Using PBE+U in VASP, we calculated the formation energy for one candidate at a time in order to find which of 11 crystals that contain potassium reaches -2.889 eV/atom within 0.040 eV/atom. The mean atomic mass of every candidate is known in advance and is given in the following table.

| candidate | structure | mean atomic mass (u) |
|---|---|---|
| Rb2KMnF7 | P4/mbm | 36.2 |
| KMnSbO4 | R-3 | 40.0 |
| CsK2Ni2F9 | P6_3/mmc | 35.7 |
| K2V2Sb2O7 | P-3m1 | 41.2 |
| K2V2O3F2 | C2/m | 29.6 |
| KMnFeF6 | C2/c | 29.3 |
| RbK2NiF6 | I4/m | 33.6 |
| KGd2CuSe4 | Cmcm | 91.6 |
| KZnNi2F7 | Imma | 32.3 |
| K2Mn4Zn2O7 | P4_2/mnm | 36.0 |
| K3Co2F9 | P6_3/mmc | 29.0 |

The selection relied on a trend seen in earlier results for crystals that contain potassium, in which a higher mean atomic mass usually accompanies a higher formation energy. For the first candidate, KGd2CuSe4, the calculation gave -1.739 eV/atom. Since the value was too high, K2V2Sb2O7 was calculated next, its mean atomic mass of 41.2 u being lower. The result was -2.091 eV/atom. With the result above the target, the search moved to KMnFeF6, whose mean atomic mass is lower at 29.3 u, and obtained -2.877 eV/atom. As the value lies within the tolerance, this is the crystal sought, found after three runs.